The task is to find, among 13 crystals of space group P2_1/m that contain silicon, a crystal whose density lies within 0.400 g/cm³ of 9.902 g/cm³. Candidates are calculated one after the other with PBEsol in GPAW.

The mean atomic mass of each candidate is already known and is listed below.

```
candidate  mean atomic mass (u)
TiPdSi2                      53
Ir2SiGe                     121
ZrTiSi2                      49
Pt4Si3Ge                    117
WMoSi4                       65
SiGe3                        61
VCo2PtSi2                    70
CoNiSiGe                     55
Si5Ge                        36
TiMoSi2                      50
Ge2SiN4                      33
Si2GeN4                      26
TiNbSi4                      42
```

Earlier results for crystals of space group P2_1/m that contain silicon show that those with a higher mean atomic mass mostly have a higher density. This guides the choice of the next candidate.

The first candidate is SiGe3, and its density comes out as 4.612 g/cm³. The result lies below the target. The next candidate therefore has a higher mean atomic mass: Pt4Si3Ge, at 117 u, which gives 12.742 g/cm³. This is too high, so a crystal with a lower mean atomic mass is next: VCo2PtSi2, whose mean atomic mass is 70 u. It gives 9.645 g/cm³. This matches the target of 9.902 g/cm³, so the search stops with this crystal.